# In search of the right biaxial strain in the (0001) plane: the minimum direct gap of Al2GaInO6 (R3)

Calculations with PBE, performed in Quantum ESPRESSO, are used to locate the biaxial strain in the (0001) plane at which Al2GaInO6 (R3) has a minimum direct gap of 2.93 eV, within 0.02 eV. Calculations are available only at the following settings: -2, -1, 0, +1 and +2 %.

Starting at +2 % gives a value of 2.69 eV. The search began at the very edge of the available settings, and that first result fell short. The next step was therefore +1 %, and it produced 2.82 eV. Drawing a straight line through the last two points places the target near +0.2 %. The run is made at 0 %, the nearest possible setting, and returns 2.93 eV. That is close enough to the target of 2.93 eV, so the search stops after three runs.

The table below lists every run described above, in the order in which the runs were carried out.

<table>
<tr><th>strain (%)</th><th>minimum direct gap (eV)</th></tr>
<tr><td>2</td><td>2.69</td></tr>
<tr><td>1</td><td>2.82</td></tr>
<tr><td>0</td><td>2.93</td></tr>
</table>